My aim in this section is to find the share of K replaced by Li at which KI (rock salt) attains a lattice parameter a of 6.983 Å, to within 0.060 Å. The calculations were done with PBEsol, using VASP. The available data are limited to the settings 0, 25, 50, 75 and 100 %.

At 75 %, the starting point, the result is 6.303 Å. Being below the target, this result calls for a second run to establish the direction. At 100 % I obtain 5.902 Å.

On a linear estimate from the last two runs, the target lies at about 33 %. The next run was therefore at 25 %, which is as close as the settings allow, and it gives 6.822 Å. The direction was right, the distance too small. Going on to 0 %, I find 7.014 Å. This meets the target of 6.983 Å within the tolerance, which concludes the search.